The question addressed here is what biaxial strain in the (001) plane gives Hf3CN2 (P2_1/m) a density of 13.504 g/cm³, to within 0.040 g/cm³. Each step is a calculation with PBEsol, carried out in VASP 6.6.1. The available settings are limited to -2, -1, 0, +1 and +2 %.

At 0 %, the starting point, the result is 13.690 g/cm³. The value so far is too high. Since stretching a crystal usually lowers its density, the next run used +2 %, which gave 13.331 g/cm³. Drawing a straight line through the last two results puts the target near +1.0 %. At +1 %, the nearest setting available, the value is 13.510 g/cm³. As this is close enough to the target of 13.504 g/cm³, no further runs were needed.

For reference, the runs are summarised below in the order in which they were performed.

| strain (%) | density (g/cm³) |
|---|---|
| 0 | 13.690 |
| 2 | 13.331 |
| 1 | 13.510 |